Target: a Young's modulus of 40 GPa, within 1 GPa, among 9 crystals that contain tellurium. Candidates are run one by one with PET-MAD-S 1.6 in UPET.

Known volume per atom of the candidates, from earlier calculations, is listed below.

```
candidate,structure,volume per atom (Å³)
Mg2Zn2TeSe3,P3m1,26.07
Cd2Hg6Te6SeS,R3m,33.42
Sb4Te4SeS,Pm,32.28
Mg3CdTeSeS2,Pmm2,26.65
AlInHgTe2S2,C2,29.71
Zn4Cd8Te4SeS7,P1,26.53
Mg5TeS4,R3m,24.60
Cd4TeSeS2,Pm,28.49
HfW2SnTe8,C2/m,30.28
```

Earlier results for crystals that contain tellurium show that those with a larger volume per atom mostly have a lower Young's modulus. This guides the choice here.

Sb4Te4SeS is run first and yields 30 GPa. Too low, so next is Cd4TeSeS2, with its smaller volume per atom (28.49 Å³). It comes out at 40 GPa. That matches the target of 40 GPa, so this is the crystal sought. The search ends after two runs.